At which share of Pt replaced by Pd does the density of TiPt3Si3Ge (Pm) come to 7.4 g/cm³, within 0.2 g/cm³? We answer this with PBEsol runs in VASP 6.6.1. We can run the calculations only at 0, 33.3, 66.7 and 100 %.

At 33.3 % the calculation returns 9.5 g/cm³.

The result lies above the target. To find out which way to go, we run at 0 % and get 10.7 g/cm³.

The linear estimate from the last two runs points to 92 %. We run at 100 %, the closest setting we have, and get 7.3 g/cm³.

This meets the target of 7.4 g/cm³, so no further runs are needed.